Among 10 crystals of space group P4_2/mnm, one with a volume per atom of 13.0 Å³, to within 0.4 Å³, is sought. Each candidate is calculated in turn with MACE-MPA-0 in MACE 0.3.16. The mean atomic mass is already known for each candidate:

| candidate | mean atomic mass (u) |
|---|---|
| Ga3Co | 67.0 |
| SiO2 | 20.0 |
| CdO | 64.2 |
| MgP2O6 | 20.2 |
| TaO2 | 71.0 |
| Ga3Fe | 66.3 |
| BeO | 12.5 |
| TiNi4As2 | 61.8 |
| WS2 | 82.7 |
| ZnO | 40.7 |

Earlier data on crystals of space group P4_2/mnm show that the volume per atom is mostly larger where the mean atomic mass is higher. This holds for crystals of space group P4_2/mnm and directs the search. The search starts with Ga3Co, which gives 15.7 Å³. This is too high, so a crystal with a lower mean atomic mass is next: TiNi4As2, at 61.8 u. It gives 13.1 Å³. This is the crystal that was looked for, and the search ends.